The question for Ga2CdTe4 (I-4) is at which strain along [001] under uniaxial stress its transverse strain reaches −0.457 %, within 0.060 %. We answer it with PBE calculations in SIESTA. The choice is restricted to the settings we can actually run, which are -1.5, -0.75, +0.75 and +1.5 %.

The first run, at +0.75 %, gives −0.343 %.

So far the result is too high. We know that a crystal that is stretched in one direction usually shrinks across it, so that points to +1.5 % as the next setting. It gives −0.633 %.

No setting hits the target. The target of −0.457 % falls between the results for +0.75 % and +1.5 %, but neither lands within the tolerance. The closest is +0.75 %, at −0.343 %. A straight line between the two puts the target at roughly +1.04 %.